Minimum direct gap of NaNO3 (R-3c) as a function of pressure

Calculations with PBEsol in VASP 6.6.1 were used to determine the pressure at which the minimum direct gap of NaNO3 (R-3c) reaches 3.364 eV, within 0.005 eV. No settings other than 0, 2, 4, 6 and 8 GPa were considered in the calculations.

The search is started at 0 GPa, where 3.281 eV is obtained. The extreme setting used first gave too low a value. Consequently, only the settings on one side were left to be tried, and the run with 2 GPa followed, yielding 3.317 eV. A straight line through the last two runs reaches the target at about 4.6 GPa. The nearest available setting is 4 GPa, which gives 3.342 eV. The target is estimated at about 5.8 GPa by a straight line through the two latest runs. The nearest setting that can be used is 6 GPa, and it gives 3.361 eV. The target 3.364 eV is thereby reached within the tolerance, and no further runs were made.